I need the strain along a shortest lattice vector under uniaxial stress at which PtSnS4 (single layer) has an ionisation energy of 6.50 eV, with a tolerance of 0.01 eV. To find it I ran r2SCAN calculations in VASP 6.6.1 at several settings. Runs are available only at 0, +1, +2 and +3 %.

At +1 % the result is 6.45 eV. That is too low, and one run does not tell me which direction to go, so I tried +2 % next. It gives 6.50 eV. That is within tolerance, so I stopped there.